The question here is at which pressure the mean nearest-neighbour distance of GaCo4AuS8 (F-43m) reaches 2.2504 Å, within 0.0020 Å, and we answer it with PBE calculations in VASP. Now, runs can be done at 0, 2, 4 and 8 GPa, but not at any other setting.

We start at 0 GPa, which gives 2.2728 Å.

The value so far is too high, and since pressure usually brings the atoms closer together, the next setting to try is 2 GPa, which gives 2.2609 Å.

The linear estimate from the last two runs is about 3.8 GPa. We take 4 GPa, as close as we can get, which gives 2.2500 Å.

That is within the tolerance of the target, so the search stops here.